For 13 crystals of space group P4mm that contain tungsten, the task is to find one whose bulk modulus equals 144.1 GPa within 6.0 GPa, by calculating the bulk modulus of single candidates in UPET with PET-OMat-S. The table below lists the formation energy of the candidates, as determined in earlier calculations.

```
candidate	formation energy (eV/atom)
V2CrWN2	-0.6653
TiAgRuW	0.0287
Nb2CrWN2	-0.6831
NbReW2	-0.0837
NbCrW2P2	-0.2596
TaCr2WN2	-0.4736
Ta2CrWN2	-0.7536
AlRhRuW	-0.4755
Hf2TaWN2	-0.4838
NbW2Mo	-0.0604
CoNi2WSi8	-0.2644
HfCrW2N2	-0.5993
NbCrW2AsP	-0.1336
```

For crystals of space group P4mm that contain tungsten, earlier results indicate that the bulk modulus is mostly lower where the formation energy is higher. The candidates are chosen on this basis.

NbReW2 was calculated first and yielded 275.4 GPa.

Since the value was above the target, TiAgRuW was tried next, with a higher formation energy of 0.0287 eV/atom. The result was 147.1 GPa.

This crystal reproduces 144.1 GPa within the tolerance and is therefore the one that was looked for.